### Finding the strain along [1-100] under uniaxial stress at which Ti3Co3Si2Ge (P-6) reaches a target uniaxial stress

At what strain along [1-100] under uniaxial stress is the uniaxial stress of Ti3Co3Si2Ge (P-6) 2.8 GPa, to within 0.6 GPa? We find out with LDA calculations in Quantum ESPRESSO 7.5. Runs are possible only at -2.4, -1.2, +1.2 and +2.4 %.

Starting at −1.2 %, the calculation returns −3.1 GPa.

Because more stretching needs more tensile stress, a value that is too low calls for a step toward +2.4 %. That run yields 5.5 GPa.

By a straight line through the two latest runs, the target falls at about +1.3 %. The closest setting, +1.2 %, yields 2.9 GPa.

This meets the target of 2.8 GPa within the tolerance, and the search stops.